### Screening films with (110) faces by electron affinity

To find an electron affinity of 4.13 eV, within 0.05 eV, among 12 films with (110) faces, we evaluate the candidates one at a time with PBE in GPAW 26.7.0.

Earlier calculations supply the band gap for all candidates, and the table below lists them.

```
candidate       crystal structure                     film  band gap (eV)
K2SiF6(110)                 Fm-3m                    8.8 Å          6.606
LiBiI4(110)                  Imma                    6.3 Å          2.245
PbS(110)                rock salt                    8.5 Å          1.392
InP(110)              zinc blende                    8.4 Å          1.225
AgInTe2(110)                I-42d                    7.0 Å          1.101
CdSe(110)                       –   9 Å, Se at the surface          1.348
Hg3Te2Se(110)                   –  14 Å, Se at the surface          0.181
CsKSnCl6(110)               F-43m                   11.1 Å          2.675
InAs(110)                       –   9 Å, As at the surface          0.783
Li3PSe2S2(110)               Fmm2                    8.7 Å          2.302
MgZn2O3(110)               Cmc2_1                    9.7 Å          1.824
CdGeAs2(110)                I-42d                    8.6 Å          0.599
```

The choice follows a trend from earlier results for films with (110) faces: those with a larger band gap mostly have a smaller electron affinity.

1. We begin with MgZn2O3(110) and obtain 3.94 eV.
2. The result falls short of the target. We turn to a crystal with a smaller band gap, PbS(110) with 1.392 eV, and obtain 3.27 eV.
3. The result for PbS(110) moves away from the target, against the rule of thumb, so the band gap is not all that matters. The search goes on. To raise the result, the next candidate is Hg3Te2Se(110), whose band gap of 0.181 eV is smaller. It gives 4.96 eV.
4. From the last two results, a linear estimate places the target at a band gap of about 0.776 eV. We choose InAs(110), whose band gap of 0.783 eV is nearest, and obtain 4.12 eV.

This crystal is the one the search looks for, so the search ends.